At what biaxial strain in the (100) plane does NbMo (Cmmm) attain a Fermi velocity of 7.960 ×10⁵ m/s, to within 0.040 ×10⁵ m/s? Calculations with PBEsol in VASP are used to answer this. Within this study, a crystal can be evaluated at -1.5, 0, +1.5 and +3 % only.

The initial setting is −1.5 %. This gives 8.050 ×10⁵ m/s. The first run used the extreme setting, and the value it gave is too high. Only settings on one side of the range remain, so +1.5 % is tried next. It gives 7.444 ×10⁵ m/s.

Between −1.5 % and +1.5 % the target must be crossed. The next calculation is accordingly placed at 0 % and gives 7.826 ×10⁵ m/s. Although 7.960 ×10⁵ m/s lies between the results for −1.5 % and 0 %, which are adjacent among the available settings, neither result falls within the tolerance. Of the two, −1.5 % comes closest, with 8.050 ×10⁵ m/s. Interpolating linearly gives an estimate of about −0.9 %.